How I found the biaxial strain in the (100) plane for a chosen mean nearest-neighbour distance in HfNbC2 (P4/mmm)

I searched for the biaxial strain in the (100) plane at which the mean nearest-neighbour distance of HfNbC2 (P4/mmm) comes to 2.283 Å, with a tolerance of 0.002 Å, running PET-MAD-S 1.6 in UPET 0.3.1. Keep in mind that I can only compute at -1.6, -0.8, 0, +0.8 and +1.6 %.

First I tried 0 %. That gives 2.274 Å. So far the value is too low. We know that stretching a crystal usually moves its atoms apart, so the next setting I tried was +1.6 %. It gave 2.283 Å. That meets the target within the tolerance, after two runs.